This example searches among 14 crystals of space group Pm that contain nitrogen. The goal is a minimum direct gap of 2.84 eV, within 0.10 eV. Each run calculates one candidate with mBJ in VASP. The structures used here come from an earlier relaxation with PBEsol.

Each candidate comes with a known mean atomic mass, shown in the table.

\begin{tabular}{lr}
\hline
candidate & mean atomic mass (u) \\
\hline
Ge5SnN8 & 42.42 \\
GaAl3N4 & 25.84 \\
AlGa2BN4 & 29.16 \\
Sc4Al3GaN8 & 27.66 \\
GeSn5N8 & 55.59 \\
Si2GeN4 & 26.40 \\
SiGe4SnN8 & 39.24 \\
ScAl2GaN4 & 28.08 \\
Hf5GeN8 & 76.94 \\
ScAl2InN4 & 33.72 \\
Hf3Ge3N8 & 61.82 \\
Hf2GeN4 & 69.38 \\
ScAl2BN4 & 20.72 \\
ScAlB2N4 & 18.70 \\
\hline
\end{tabular}

Earlier results for crystals of space group Pm that contain nitrogen show that those with a higher mean atomic mass mostly have a smaller minimum direct gap. We use this to choose the next candidate.

For ScAl2GaN4, the first candidate, we get 4.59 eV.

The value exceeds the target. Next is GeSn5N8, with a higher mean atomic mass, namely 55.59 u. The calculation gives 1.41 eV.

Draw a straight line through the last two points. It meets the target near a mean atomic mass of 43.22 u. The closest remaining candidate is Ge5SnN8 (42.42 u). The result is 2.83 eV.

This is the crystal sought. We found it after three runs.